Target: a minimum direct gap of 4.829 eV, within 0.010 eV, for BaSrHf2O6 (Imm2). Setting varied: pressure. Method: LAK in VASP 6.6.1. All calculations use structures previously relaxed with r2SCAN. No setting other than 0, 5, 10 and 20 GPa can be run.

Run one, at 0 GPa: 4.709 eV. Since the first run sat at the edge of the available settings and fell short of the target, the search can move in one direction only. 10 GPa comes next and yields 4.928 eV. A straight line through the last two runs reaches the target at about 5.5 GPa. The nearest available setting, 5 GPa, gives 4.827 eV. The result lies close enough to 4.829 eV, within the tolerance, and the search is complete.